Calculations with PET-OMat-S in UPET were used to determine the biaxial strain in the (10-10) plane at which Ge (P6_3/mmc) attains a mean nearest-neighbour distance of 2.505 Å, within 0.001 Å. Within this study, runs can be made at 0, +1.2, +2.4 and +3.6 % and at no other setting.

At 0 %, the initial calculation yields 2.493 Å. At this stage the result was too low. It is known that stretching a crystal usually moves its atoms apart, so +2.4 % was chosen next, giving 2.505 Å. The result agrees with the target of 2.505 Å within the tolerance, so the search stopped here.